Using PBEsol in VASP, we search for the biaxial strain in the (0001) plane at which the electronic permittivity of Al4InN5 (R-3m) equals 5.89 to within 0.01. The calculations, however, can be carried out only at -2.25, -1.5, -0.75 and 0 %, so any answer has to come from among these settings.

We begin at 0 %, where the calculation yields 5.99. A value that is too high at an end of the range tells us which way to go, since settings exist on one side only. The next step is −0.75 %, and this run gives 5.94.

A linear estimate from the last two runs places the target near −1.50 %. The nearest setting we can use is −1.5 %, and there the calculation gives 5.90. The result therefore lies close enough to the target of 5.89, and we stop after three runs.